Setting the density of Li2Mn3CdO8 (R-3m) by variation of biaxial strain in the (11-20) plane

Target: density of Li2Mn3CdO8 (R-3m) equal to 4.189 g/cm³, within 0.020 g/cm³. The biaxial strain in the (11-20) plane needed is found from MACE-MPA-0 calculations in MACE 0.3.16. No settings other than -3, -1.5, 0, +1.5 and +3 % can be run.

The first run is made at -3 %. Result: 4.386 g/cm³. The value so far is too high. Since stretching a crystal usually lowers its density, the next setting was taken on the side this indicates: -1.5 %, which gave 4.292 g/cm³. By a straight line through the two latest results, the target lies at about +0.1 %. The run at 0 %, nearest to it, gives 4.199 g/cm³. The value is within the tolerance, and the search was stopped here, after three runs.